## Search over biaxial strain in the (0001) plane for a given volume per atom of CdBr2 (R-3m)

Which biaxial strain in the (0001) plane brings the volume per atom of CdBr2 (R-3m) to 29.718 Å³, within 0.060 Å³? Calculations with rev-vdW-DF2, done in Quantum ESPRESSO, settle this. Runs are possible only at -1.2, 0, +1.2 and +2.4 %.

Run 1 is at 0 %. It gives 29.273 Å³. The value is too low. We know that stretching a crystal usually gives it more volume. So we move to +1.2 %. The result is 29.679 Å³. The result is close enough to the target. No further run is needed.